For SnPb3Te4 (P4/mmm), the biaxial strain in the (001) plane required to bring the band gap to 0.29 eV, within 0.01 eV, was established by a series of AM05 calculations with SIESTA. The search is limited to the values -2.4, -1.2, 0, +1.2 and +2.4 %, at which calculations can be performed.

A value of 0.37 eV resulted from the initial run at 0 %. The value was too high. To establish the direction of the change, a further run was carried out at +1.2 %, which gave 0.42 eV. A linear estimate based on the last two results places the target near -1.9 %. The closest available setting is -2.4 %, at which 0.19 eV was obtained. Linear estimation from the last two runs gives approximately -0.8 %. The calculation was therefore performed at -1.2 %, the nearest setting available, and gave 0.30 eV. The condition is fulfilled at -1.2 %, where 0.30 eV was found. In total, four runs were required.